### Search among crystals of three elements for a given transverse speed of sound

Calculations with r2SCAN in the unnamed plane-wave code were made for one candidate after another, to find among 10 crystals of three elements one with a transverse speed of sound of 2.2 km/s within 0.1 km/s.

The mean atomic mass was already known for every candidate, as listed below.

```
candidate	structure	mean atomic mass (u)
TiSF2	P4/mmm	29.5
ZnGeP2	P-4m2	50.0
HfTa3C4	Pm-3m	96.2
CoPtBr6	R-3	91.7
TaWGe	P3m1	145.8
Al3CoRh	P3m1	48.6
CdHg3Te4	P-43m	153.1
Mg3ZnIn2	P-62m	61.3
Ta5V3N8	Amm2	73.1
Cu2AgRu	P3m1	84.0
```

Among crystals of three elements, a higher mean atomic mass had mostly gone with a lower transverse speed of sound in earlier results, and the candidates were chosen accordingly.

The first candidate was ZnGeP2, with a transverse speed of sound of 3.6 km/s. The value lay above the target. HfTa3C4, with a higher mean atomic mass of 96.2 u, was calculated next and gave 4.1 km/s. The result for HfTa3C4 moved away from the target, against the rule of thumb, so the mean atomic mass was not all that counted. The search went on. Since the value was above the target, the search moved to a higher mean atomic mass with CdHg3Te4, at 153.1 u, which gave 1.2 km/s. A linear estimate through the last two results suggested a mean atomic mass near 133.5 u. The nearest remaining candidate, TaWGe at 145.8 u, yielded 2.2 km/s. This crystal was the one sought, and no further candidates were examined.